Tuning the heat capacity at 300 K of GaSb (zinc blende) by share of Ga replaced by Al

At which share of Ga replaced by Al does the heat capacity at 300 K of GaSb (zinc blende) equal 23.95 J/(K·mol of atoms), within 0.06 J/(K·mol of atoms)? PET-OMAD-S calculations in UPET 0.3.1 are used to answer this. Runs are available at 0, 25, 50, 75 and 100 % and at no intermediate or further settings.

A first run at 50 % results in 23.36 J/(K·mol of atoms). The first value is under the target. To find which way to go, 0 % is tried next, which gives 23.94 J/(K·mol of atoms). The result is within the tolerance, which ends the search. In total, two runs were needed.